## Finding the biaxial strain in the (001) plane at which MgNiH2 (P4/mmm) reaches a given Fermi velocity

We searched for the biaxial strain in the (001) plane that brings the Fermi velocity of MgNiH2 (P4/mmm) to 7.898 ×10⁵ m/s within 0.002 ×10⁵ m/s, using PBEsol in Quantum ESPRESSO. We can run at 0, +1, +2 and +3 % and at no other setting.

A first calculation at +3 % yields 7.722 ×10⁵ m/s. With the first run at an extreme setting and its value too low, the search can only continue to one side. +2 % gives 7.814 ×10⁵ m/s. A linear estimate from the last two runs puts the target at about +1.1 %, so we run the closest setting, +1 %, and get 7.893 ×10⁵ m/s. Right direction, too short a step. Going on to 0 % gives 7.904 ×10⁵ m/s. The target of 7.898 ×10⁵ m/s falls between the results for 0 % and +1 %, two adjacent settings, and neither result is within tolerance. So no setting fits. The closest is +1 % (7.893 ×10⁵ m/s), and a straight line between the two meets the target at roughly +0.5 %.